# A target mean nearest-neighbour distance among crystals of space group P4/mmm

We're looking through 12 crystals of space group P4/mmm for a mean nearest-neighbour distance of 2.1732 Å, with a tolerance of 0.0300 Å. The mean nearest-neighbour distance of each candidate is calculated with r2SCAN in the unnamed plane-wave code as we go. For every candidate, we already know the mean atomic mass, listed here:

```
candidate   mean atomic mass (u)
La2NiSiTe6                113.02
BaAgO2                     69.30
SnPbSeS                   109.24
Y2ZnPt                    109.57
Al4GaCu5                   49.54
Ta3NbC4                    85.47
Ga5Sb4P                    86.66
KScZr2O6                   36.25
LuAlBi2O6                  71.59
CuPbTe2                   131.49
MgHf2IN3                   78.60
ZrTiO4                     33.85
```

Earlier results for crystals of space group P4/mmm show that those with a higher mean atomic mass mostly have a larger mean nearest-neighbour distance, so we use that to choose.

First up is Al4GaCu5, at 2.5751 Å. The value is too high. A crystal with a lower mean atomic mass is taken next, ZrTiO4 (33.85 u), and gives 2.1258 Å. Drawing a straight line through these two points, the target falls near a mean atomic mass of 35.51 u. Closest among the remaining crystals is KScZr2O6 (36.25 u), which gives 2.1842 Å. So this is the crystal we were looking for.